Adjustment of the in-plane stress of Si7Ge5 (Cm) by biaxial strain in the (001) plane

The question addressed here is what biaxial strain in the (001) plane gives Si7Ge5 (Cm) an in-plane stress of -0.8 GPa, within 0.2 GPa. It is answered by a sequence of PBEsol calculations in GPAW. Calculations are available only at the following settings: -1, -0.5, +0.5 and +1 %.

At +0.5 %, the initial calculation yields 0.9 GPa.

So far the result is too high. It is known that more stretching needs more tensile stress. The search therefore moves to -0.5 %, which yields -0.7 GPa. This value meets the target of -0.8 GPa within the tolerance, which concludes the search.